# Screening crystals that contain tantalum by Young's modulus

The task is to find, among 12 crystals that contain tantalum, a crystal with a Young's modulus of 598.8 GPa, to within 20.0 GPa. Each candidate is calculated separately with r2SCAN in the unnamed code.

Earlier calculations give the volume per atom for every candidate. These values are collected in the following table.

```json
[
  {"candidate": "Rb2TaNbO6", "structure": "P4/mmm", "volume per atom (Å³)": 13.15},
  {"candidate": "TaC", "structure": "P6_3/mmc", "volume per atom (Å³)": 13.03},
  {"candidate": "Ta2NbCN2", "structure": "P-6m2", "volume per atom (Å³)": 11.01},
  {"candidate": "BaTaS3", "structure": "P6_3/mmc", "volume per atom (Å³)": 23.67},
  {"candidate": "MgTa2O6", "structure": "Amm2", "volume per atom (Å³)": 17.02},
  {"candidate": "TaAlWMo", "structure": "F-43m", "volume per atom (Å³)": 16.02},
  {"candidate": "TiTaRuW", "structure": "F-43m", "volume per atom (Å³)": 15.55},
  {"candidate": "TiTaAl2", "structure": "Pmmm", "volume per atom (Å³)": 16.26},
  {"candidate": "Hf6Ta2Si2GeC", "structure": "C2", "volume per atom (Å³)": 17.05},
  {"candidate": "Ta2NbN3", "structure": "R32", "volume per atom (Å³)": 10.80},
  {"candidate": "TaW3", "structure": "P4_2/mmc", "volume per atom (Å³)": 16.59},
  {"candidate": "TaMoN", "structure": "P3m1", "volume per atom (Å³)": 12.84}
]
```

Within crystals that contain tantalum, earlier results show that the Young's modulus is mostly lower when the volume per atom is larger. Candidates are chosen with this in mind.

The first candidate is Ta2NbCN2. Its Young's modulus comes out as 533.0 GPa. The result falls short of the target. We pick a crystal with a smaller volume per atom, Ta2NbN3 at 10.80 Å³, and obtain 606.4 GPa. With this result the target of 598.8 GPa is met, and the search among the crystals is complete.